**Setting the lattice parameter a of CO2 (P3_221) by pressure**

At which pressure does the lattice parameter a of CO2 (P3_221) reach 4.0279 Å, within 0.0040 Å? PBEsol calculations in VASP 6.6.1 answer this. Calculations are available only at 0, 2.5, 5, 7.5 and 10 GPa.

Run one, at 5 GPa: 3.9889 Å. The current value is too low, and pressure usually shortens the lattice parameters. This points to 0 GPa as the next setting. It gives 4.0282 Å. The value falls within the tolerance, and no further runs are needed.